Dependence of the maximum zone-centre phonon frequency without LO shift of Si2PbC3 (P3m1) on pressure, with a search for a set value

For Si2PbC3 (P3m1), the pressure is sought at which the maximum zone-centre phonon frequency without LO shift comes to 875.17 cm⁻¹, with a tolerance of 2.00 cm⁻¹. Each run uses PBEsol as implemented in VASP. The available runs are restricted to the settings 0, 1.5, 3 and 6 GPa.

The initial run is made at 0 GPa and gives 865.88 cm⁻¹. Because the initial run was made at the extreme setting and its value was too low, the search could continue in one direction only. At 3 GPa the value is 884.35 cm⁻¹.

A straight line through the last two runs reaches the target at about 1.5 GPa. The nearest available setting is 1.5 GPa, which gives 875.28 cm⁻¹. With this result the target of 875.17 cm⁻¹ is met within the tolerance, and the search ends.